## Finding the biaxial strain in the (0001) plane that gives Li14P2N6O3 (P-3) the wanted band gap

This search concerns Li14P2N6O3 (P-3). We want the biaxial strain in the (0001) plane at which its band gap is 3.790 eV, within 0.020 eV. All runs use TPSS in VASP. Structure relaxation was a separate step. It used another method, r2SCAN. You can run the calculation at -2.4, -1.2, 0, +1.2 and +2.4 %, but at no other setting.

First we calculate at 0 %. This gives 3.908 eV.

Too high. With only one run, the direction is unknown. So we try +1.2 % next and get 3.796 eV. This lies within the tolerance. The search took two runs.